Finding the strain along [010] under uniaxial stress that gives PtIrW2 (Pmm2) the wanted Fermi velocity

For PtIrW2 (Pmm2), the aim was to find the strain along [010] under uniaxial stress at which the Fermi velocity reaches 5.73 ×10⁵ m/s, to within 0.01 ×10⁵ m/s. The calculations were made with r2SCAN in VASP 6.6.1. Only the settings 0, +1, +2 and +3 % can be run, and no values in between.

The starting point was 0 %, where the result was 5.83 ×10⁵ m/s.

With the extreme setting of the first run giving too high a result, every remaining candidate lay on a single side of it. Of these, +2 % was tried next, and the calculation returned 5.72 ×10⁵ m/s.

With this result the target is met within the tolerance, after two runs.

Between the runs, exactly 5.73 ×10⁵ m/s would lie at about +1.82 %, by interpolation.